The search seeks, among 11 crystals that contain titanium, one with a Drude plasma energy of 4.13 eV to within 0.10 eV, calculating each candidate in turn with r2SCAN in the unnamed code.

For each candidate, the Fermi velocity from earlier calculations is as follows.

<table>
<tr><th>candidate</th><th>mean Fermi velocity (×10⁵ m/s)</th></tr>
<tr><td>TiCd (P4/nmm)</td><td>3.69</td></tr>
<tr><td>HfTiN2 (P-6m2)</td><td>4.99</td></tr>
<tr><td>TiNbSi (P3m1)</td><td>4.10</td></tr>
<tr><td>TiAlWMo (P4mm)</td><td>3.11</td></tr>
<tr><td>TiAl3 (I4/mmm)</td><td>4.97</td></tr>
<tr><td>TiTaRhRu (P4mm)</td><td>3.85</td></tr>
<tr><td>TiNbC2 (R-3m)</td><td>6.50</td></tr>
<tr><td>Ti2CuMo (Heusler)</td><td>3.74</td></tr>
<tr><td>TiNbCN (P4/mmm)</td><td>7.75</td></tr>
<tr><td>Ti2AsC (R-3m)</td><td>3.57</td></tr>
<tr><td>TiMoGe (P3m1)</td><td>2.83</td></tr>
</table>

Among crystals that contain titanium, a higher Fermi velocity has mostly gone with a higher Drude plasma energy in earlier results. The choice of candidates follows this rule. For TiNbCN, the first candidate, the Drude plasma energy comes out as 7.47 eV. Too high, so the search turns to a lower Fermi velocity, choosing TiCd (3.69 ×10⁵ m/s), which gives 4.27 eV. The last two results, joined by a straight line, point to a Fermi velocity near 3.51 ×10⁵ m/s. Among those left, Ti2AsC at 3.57 ×10⁵ m/s is closest, and it gives 4.16 eV. This crystal is therefore the one sought, and the search ends.